The question: at which biaxial strain in its plane does the mean nearest-neighbour distance of WTeS (single layer) reach 2.5287 Å, within 0.0007 Å? Calculations with r2SCAN in GPAW 26.7.0 answer it. Runs are available only at -1, -0.5, 0, +0.5 and +1 %.

The search starts at 0 %, which gives 2.5253 Å. At this point the value is too low. A known fact helps here: stretching a crystal usually moves its atoms apart. It points the search toward +0.5 %. The value for +0.5 % is 2.5288 Å. The result is close enough to 2.5287 Å. The search is complete after two runs. To hit exactly 2.5287 Å, interpolation suggests a setting of about +0.486 %.